Which of these 12 crystals that contain zinc reaches a band gap of 0.71 eV (within 0.09 eV)? We check one candidate after another with PBE+D4 calculations in CP2K. The crystal structures had been relaxed with PBEsol before these calculations.

Known mean atomic mass of the candidates:

```json
[
  {"candidate": "ZnAlGaO4", "structure": "Imma", "mean atomic mass (u)": 32.3},
  {"candidate": "MgZn3S4", "structure": "Pmc2_1", "mean atomic mass (u)": 43.6},
  {"candidate": "CdZnS2", "structure": "R3m", "mean atomic mass (u)": 60.5},
  {"candidate": "ZnGa2Te4", "structure": "I-4", "mean atomic mass (u)": 102.2},
  {"candidate": "ZnS", "structure": "NiAs type", "mean atomic mass (u)": 48.7},
  {"candidate": "Zn3SeS2", "structure": "Imm2", "mean atomic mass (u)": 56.5},
  {"candidate": "ZnHgTeSe", "structure": "R3m", "mean atomic mass (u)": 118.1},
  {"candidate": "MgZnO2", "structure": "Pmn2_1", "mean atomic mass (u)": 30.4},
  {"candidate": "ZnHgSeS", "structure": "R3m", "mean atomic mass (u)": 94.3},
  {"candidate": "ZnSe2", "structure": "Pa-3", "mean atomic mass (u)": 74.4},
  {"candidate": "CdZnS2", "structure": "P3m1", "mean atomic mass (u)": 60.5},
  {"candidate": "MgZn3S4", "structure": "Pm", "mean atomic mass (u)": 43.6}
]
```

For crystals that contain zinc, earlier results suggest that the mean atomic mass and the band gap tend to move in opposite directions: a higher mean atomic mass mostly means a smaller band gap. That guides which candidate to try. The first candidate is MgZn3S4 (Pm), and its band gap comes out as 2.37 eV. To bring the value down, we choose a crystal with a higher mean atomic mass, namely ZnHgSeS (94.3 u). The result is 0.26 eV. From the last two results, a straight line suggests a mean atomic mass of about 83.5 u. Among the remaining crystals, ZnSe2 with 74.4 u is closest. It gives 0.71 eV. This crystal meets the target of 0.71 eV within the tolerance, and the search ends.